I ask which of 12 crystals that contain cadmium has a band gap of 1.53 eV, within 0.08 eV, and calculate the band gap for one candidate at a time with TASK in GPAW. Before these calculations I relaxed the crystal structures with a different method, PBEsol. The table below gives the known mean atomic mass of all candidates.

```
candidate         structure  mean atomic mass (u)
CaCd2As2              P-3m1                  82.9
Cd2HgTe2Se            I-4m2                 126.6
ZnBe3Cd2Te3Se3         P31m                  78.1
Mg4CdTe5                R3m                  84.8
MgCdGeSnO6               R3                  42.4
MgCdSeS                P3m1                  61.9
ZnCdHgSe3              P3m1                 102.5
KLiCdTe2              I-4m2                  82.7
CaCd2Sb2              P-3m1                 101.7
CdTe            zinc blende                 120.0
CaCd2P2               P-3m1                  65.4
ZnCd2SeS2              Imm2                  72.2
```

Earlier results for crystals that contain cadmium show that those with a higher mean atomic mass mostly have a smaller band gap, and I use this to guide the choice.

For MgCdGeSnO6, the first candidate, the result is 2.98 eV. Since the result lies above the target, I choose a candidate with a higher mean atomic mass. It is CaCd2As2 (82.9 u), and the result is 1.51 eV. That meets the target: CaCd2As2 gives 1.51 eV, after two runs in all.